The band gap as a criterion for choosing among crystals that contain hydrogen

There are 9 crystals that contain hydrogen to choose from. We look for one with a band gap of 4.21 eV, within 0.07 eV, calculating one candidate at a time with HSE06 in Quantum ESPRESSO. The structures used here come from an earlier relaxation with PBEsol.

For each candidate, the mean atomic mass is known in advance, as listed below.

| candidate | structure | mean atomic mass (u) |
|---|---|---|
| CsRbH2 | R-3m | 55.10 |
| MnCdB4H16 | Cmm2 | 10.31 |
| AgHF2 | R-3m | 36.72 |
| KHS | Pmc2_1 | 24.06 |
| BaZnFeH6 | F-43m | 29.40 |
| SrCaH4 | P4/mmm | 21.96 |
| Ba4Sr2H3N3 | C2/m | 64.13 |
| NaHS | Pmc2_1 | 18.69 |
| Ca2RuH6 | Fm-3m | 20.81 |

Among crystals that contain hydrogen, a higher mean atomic mass has in earlier results mostly gone together with a smaller band gap. The search draws on this tendency.

The first candidate is Ca2RuH6. Its band gap comes out as 3.86 eV.

Since the value is too low, the next candidate should have a lower mean atomic mass. For NaHS (18.69 u), the result is 4.23 eV.

This value is close enough to the target of 4.21 eV. The search among the crystals ends here.